Tuning the density of Cs2LiSbI6 (Fm-3m) by biaxial strain in the (001) plane

We searched for the biaxial strain in the (001) plane that brought the density of Cs2LiSbI6 (Fm-3m) to 4.734 g/cm³, to within 0.009 g/cm³, using PBEsol calculations in the unnamed code. Only a fixed set of settings was available for the simulations: -1.5, -0.75, 0, +0.75 and +1.5 %.

The search began at 0 %, which gave 4.688 g/cm³.
With the current value too low, the search drew on a basic fact: stretching a crystal usually lowers its density. Following it, the next run was made at -0.75 % and gave 4.734 g/cm³.
With that, the target of 4.734 g/cm³ was met, and the search stopped.